Using the unnamed code with r2SCAN, we calculate the transverse speed of sound of 10 crystals of space group Cmm2 one at a time, until one reaches 2.7 km/s within 0.1 km/s. For guidance, the known mean atomic mass of every candidate is listed here.

| candidate | mean atomic mass (u) |
|---|---|
| Ga2In2SbP3 | 73 |
| HfSiGeSnO8 | 44 |
| Al2In2AsP3 | 56 |
| Mg2BiSb3O12 | 45 |
| Mg2Bi3SbO12 | 55 |
| BeCd3Se2S2 | 71 |
| ZnCd3Te2Se2 | 102 |
| Zn2Cd3Hg3Se8 | 106 |
| TaWMo2 | 139 |
| SiGePb2O8 | 54 |

Guiding the search is a trend seen earlier in crystals of space group Cmm2, whose members with a higher mean atomic mass mostly show a lower transverse speed of sound. The first candidate is Mg2BiSb3O12, with a transverse speed of sound of 3.9 km/s. Above target, so we choose a higher mean atomic mass. Ga2In2SbP3 (73 u) gives 2.8 km/s. The search is therefore over: this crystal meets 2.7 km/s.